At which share of Al replaced by In does the volume per atom of AlSb (zinc blende) reach 32.90 Å³, within 0.30 Å³? We answer this with PET-OMAD-S calculations in UPET. The available settings are 0, 25, 50, 75 and 100 %. No other settings can be run.

At 50 %, the first run gives 31.72 Å³. This is too low. One run does not show which way to go, so we try 25 %. It gives 30.34 Å³. A straight line through the last two points gives about 71 %. The nearest available setting is 75 %. It yields 33.08 Å³. That is close enough to 32.90 Å³. The search stops after three runs.